### TiSnPb2O6 (Pmm2): biaxial strain in the (001) plane required for a target in-plane stress

The task is to find the biaxial strain in the (001) plane that brings the in-plane stress of TiSnPb2O6 (Pmm2) to -3.06 GPa, within 0.20 GPa, with PBEsol calculations in VASP. Calculations are available only at -2.4, -1.2, +1.2 and +2.4 %.

A first calculation at -1.2 % gives -2.54 GPa.

It is known that more stretching needs more tensile stress. As the current value is too high, the next run uses -2.4 % and gives -3.02 GPa. The result meets the target of -3.06 GPa within the tolerance, so the search stops here.